The mean nearest-neighbour distance of Sc2GaBi3 (P-6m2) should come to 2.972 Å, within 0.002 Å. The question is which biaxial strain in the (11-20) plane achieves this, and PBE calculations in CP2K settle it. Runs were possible at a fixed set of values, namely -2.25, -1.5, -0.75 and 0 %.

We start at 0 %. The result is 3.005 Å. The value stands too high at this point. Because stretching a crystal usually moves its atoms apart, the right move is clear. The search goes to -0.75 %. There it finds 2.993 Å.

Following a straight line through the last two points leads to about -2.06 %. The nearest setting on offer is -2.25 %, and it yields 2.971 Å. That counts as a match for 2.972 Å. The search stops after three runs.